The question here is which of 10 films with (11-20) faces that contain tellurium has an ionisation energy of 4.61 eV to within 0.03 eV. We calculate the ionisation energy candidate by candidate with LDA, using VASP 6.6.1. Structural relaxation was carried out separately, with PBEsol, ahead of these calculations.

Each candidate's band gap is already available from earlier calculations, and we list these values here.

| candidate | crystal structure | film | band gap (eV) |
|---|---|---|---|
| GeSn4Te5(11-20) | R-3m | 4.4 Å | 0.50 |
| AgInTe2(11-20) | P3m1 | 9.1 Å | 0.83 |
| In2TeC(11-20) | R3m | 7.9 Å | 0.64 |
| GeTe(11-20) | R3m | 16.6 Å | 0.55 |
| Ge3TeSeS(11-20) | P3m1 | 9.9 Å | 0.54 |
| CdSnTeSe(11-20) | R3m | 4.3 Å | 1.34 |
| CdHgTeSe(11-20) | P3m1 | 4.5 Å | 1.69 |
| ZnSnTeC(11-20) | R3m | 3.8 Å | 0.70 |
| GeSnTeS(11-20) | R3m | 4.2 Å | 0.95 |
| Hg2TeS(11-20) | P3m1 | 8.8 Å | 0.79 |

Among films with (11-20) faces that contain tellurium, a larger band gap has mostly gone together with a higher ionisation energy in earlier results. This trend guides which candidate we try next.

We begin with In2TeC(11-20), whose ionisation energy comes out at 5.08 eV. To bring the result down, we pick a crystal with a smaller band gap, namely GeSn4Te5(11-20) (0.50 eV), and obtain 4.61 eV. This is within the tolerance of the target value, so this crystal is the one we were looking for, found after two runs.